This section describes a search: at which strain along [001] under uniaxial stress does the density of Mg5Zn2O7 (I4/mmm) come to 4.65 g/cm³, within 0.01 g/cm³? The calculations were done with rigid-ion Morse, using LAMMPS. Only the settings -2.4, -1.2, 0, +1.2 and +2.4 % can be computed, and the search is restricted to these values.

A first run at 0 % yields 4.60 g/cm³. The result so far is too low, and stretching a crystal usually lowers its density. On that basis the search continues with -1.2 %, which returns 4.63 g/cm³. The last two points, joined by a straight line, suggest about -2.0 %. We take the nearest available setting, -2.4 %, which gives 4.65 g/cm³. The result lies within the tolerance, which completes the search after three runs.